Dependence of the density of CoCuAu2Pd2 (Pm) on the biaxial strain in the (001) plane

This section describes how I searched for the biaxial strain in the (001) plane at which the density of CoCuAu2Pd2 (Pm) equals 13.59 g/cm³ within 0.03 g/cm³, with calculations at the EAM level in LAMMPS. Only -2, -1, 0, +1 and +2 % can be used as settings.

I started at 0 %, which gives 13.86 g/cm³. The value so far is too high. Since stretching a crystal usually lowers its density, I moved to +1 %, which gave 13.72 g/cm³. A linear estimate from the last two points gives about +1.9 %, so I chose the nearest available setting, +2 %. This yields 13.59 g/cm³. This is within the tolerance of the target, so I stopped the search here.